The biaxial strain in the (001) plane at which TaCrO4 (I4_1md) reaches a target volume per atom

I looked for the biaxial strain in the (001) plane at which the volume per atom of TaCrO4 (I4_1md) reaches 11.437 Å³, within 0.030 Å³, by calculating it with SevenNet-0 in SevenNet. Only 0, +1, +2 and +3 % can be used as settings.

Starting at 0 %, I obtain 11.354 Å³. The value so far is too low. Since stretching a crystal usually gives it more volume, I moved to +2 %, which gave 11.630 Å³. A straight line through the last two runs reaches the target at about +0.6 %. The nearest available setting is +1 %, which gives 11.490 Å³. I could not find a setting within the tolerance. The target of 11.437 Å³ falls between the results for the adjacent settings 0 % and +1 %. The nearest result is that of +1 %, 11.490 Å³. Linear interpolation between the two gives an estimate of about +0.6 % for the target.

For reference, all of these runs are collected in the following table in the order I made them.

```
strain (%)	volume per atom (Å³)
0	11.354
2	11.630
1	11.490
```